Among 15 crystals that contain niobium, a crystal is sought whose bulk modulus equals 219.94 GPa to within 6.00 GPa. Candidates are calculated one after the other with PET-OMat-S in UPET. Values of the formation energy, known from earlier calculations, are tabulated below for all candidates.

| candidate | structure | formation energy (eV/atom) |
|---|---|---|
| TaNbSi2 | P4/mmm | -0.136 |
| TiNbRu2 | P4/mmm | -0.463 |
| ZrHfNbN3 | P-3m1 | -1.537 |
| NbReSi4 | C2/m | -0.427 |
| Ta3NbSe8 | C2/m | -0.611 |
| Ti2NbVCr2N6 | P3m1 | -1.063 |
| Ta3Nb2C5 | C2/m | -0.599 |
| ZrNb2MoN4 | P3m1 | -0.902 |
| Ta2NbCr3N6 | P31m | -0.653 |
| Ta2NbCN2 | P-6m2 | -0.915 |
| NbPd2MoSi2 | Pmn2_1 | -0.549 |
| TaNbRhRu5 | Pmm2 | -0.212 |
| TiNbWC2 | R3m | -0.503 |
| Nb6MoN7 | R-3m | -0.786 |
| TiNbH4 | R-3m | -0.382 |

Within crystals that contain niobium, earlier results show a lower bulk modulus mostly accompanying a higher formation energy, which guides the selection.

A first calculation for Nb6MoN7 yields 265.60 GPa. As the value exceeds the target, the next candidate is chosen with a higher formation energy. This is TiNbWC2 (-0.503 eV/atom), which yields 231.37 GPa. A straight line through the last two results puts the target at a formation energy of about -0.409 eV/atom. NbReSi4 comes nearest among those left, at -0.427 eV/atom. It gives 203.19 GPa. With the value too low, TiNbRu2 is chosen next for its lower formation energy of -0.463 eV/atom. Its result is 216.91 GPa. Having reached the target after four runs, the search ends with this crystal.